Finding the biaxial strain in the (0001) plane that gives NbWSe3S (P3m1) the wanted volume per atom

I want to find the biaxial strain in the (0001) plane at which NbWSe3S (P3m1) has a volume per atom of 19.46 Å³, to within 0.03 Å³. The runs use PBE+D3(BJ) in VASP. For reference, the settings that can be run are -1, -0.5, 0, +0.5 and +1 %. Values in between cannot be computed directly.

At 0 % the result is 19.82 Å³. So far the result is too high. It is known that stretching a crystal usually gives it more volume. That points to -0.5 % as the next setting, and it gives 19.62 Å³.

A straight line through the last two runs reaches the target at about -0.90 %. The nearest available setting is -1 %, which gives 19.48 Å³. This lies within the tolerance of the target, so the search ends here.

The table below lists all runs described above, in the order in which they were made.

<table>
<tr><th>strain (%)</th><th>volume per atom (Å³)</th></tr>
<tr><td>0</td><td>19.82</td></tr>
<tr><td>-0.5</td><td>19.62</td></tr>
<tr><td>-1</td><td>19.48</td></tr>
</table>